We looked for the biaxial strain in the (110) plane at which Ge3N4 (I-43d) has a minimum direct gap of 1.84 eV, to within 0.01 eV, using PBE in GPAW. Calculations could be set up at -2.25, -1.5, -0.75 and 0 % and at no other settings.

Starting at 0 %, we obtained 1.66 eV.

After the first run at the end of the range gave too low a value, the only settings left were on one side of it. We ran -1.5 % next. The result was 1.84 eV.

The value was within the tolerance, so we stopped after two runs.